Crystals of four elements: finding a crystal by its effective hole mass

The question: which of 11 crystals of four elements has an effective hole mass of 0.247 mₑ, within 0.060 mₑ? The effective hole mass is calculated with PBE in FLEUR, for one candidate at a time. The structures were relaxed beforehand with LDA. Below is the band gap for each candidate. These values come from earlier calculations.

<table>
<tr><th>candidate</th><th>structure</th><th>band gap (eV)</th></tr>
<tr><td>Cs2AgBiF6</td><td>Fm-3m</td><td>2.597</td></tr>
<tr><td>CsPbBr2Cl</td><td>P4/mmm</td><td>1.380</td></tr>
<tr><td>Cs2RbBiF6</td><td>Fm-3m</td><td>4.721</td></tr>
<tr><td>MgZnGe2O6</td><td>R3</td><td>3.269</td></tr>
<tr><td>Hf2AgIrSn2</td><td>R3m</td><td>0.775</td></tr>
<tr><td>Cs2TlBiF6</td><td>Fm-3m</td><td>2.496</td></tr>
<tr><td>AlGa2InO6</td><td>R3</td><td>3.003</td></tr>
<tr><td>Sc2AlInN4</td><td>Pmmm</td><td>0.844</td></tr>
<tr><td>CsPbBrCl2</td><td>P4/mmm</td><td>1.427</td></tr>
<tr><td>ZnCdHgTe3</td><td>Imm2</td><td>0.401</td></tr>
<tr><td>Zr2GeSnO8</td><td>Immm</td><td>1.984</td></tr>
</table>

For crystals of four elements, earlier results link band gap and effective hole mass. Where the band gap is larger, the effective hole mass is mostly larger too. That steers the search.

Zr2GeSnO8 comes first. Its effective hole mass is 1.663 mₑ. Too high. The next candidate should have a smaller band gap. We take ZnCdHgTe3 (0.401 eV), which gives 0.092 mₑ. A straight line through the last two results puts the target at a band gap of about 0.557 eV. Of the candidates left, Hf2AgIrSn2 comes nearest, at 0.775 eV, and it gave 0.416 mₑ. The search ends here without a match. The results so far and the rule behind the search suggest that the wanted crystal should have a band gap between 0.401 eV and 0.775 eV. None of the untried candidates falls in that range. The closest result was that of ZnCdHgTe3, at 0.092 mₑ.